**Adjusting the share of Zn replaced by Mg to set the lattice parameter c of Zn5HgSe2S4 (Cm)**

For Zn5HgSe2S4 (Cm), the goal is a lattice parameter c of 6.70 Å within 0.01 Å, and PBE calculations in the unnamed plane-wave code are used to find the share of Zn replaced by Mg that achieves it. Because the runs could be performed only at 0, 20, 60, 80 and 100 %, the search for the wanted value is restricted to these settings.

The search opens with a run at 0 %, which gives 6.52 Å. With the first run at a limit of the range and its value too low, the search could move in one direction only. It turned next to 20 %, and the result was 6.59 Å. A linear estimate from the last two runs points to about 51 %, so we run at 60 %, the closest available setting, and obtain 6.62 Å.

The direction was right, the distance not yet sufficient, so the next run at 80 % gives 6.65 Å. The last step went the right way but not far enough, so the next run is at 100 %, further on. It gives 6.70 Å. This lies within the tolerance, so the search ends here.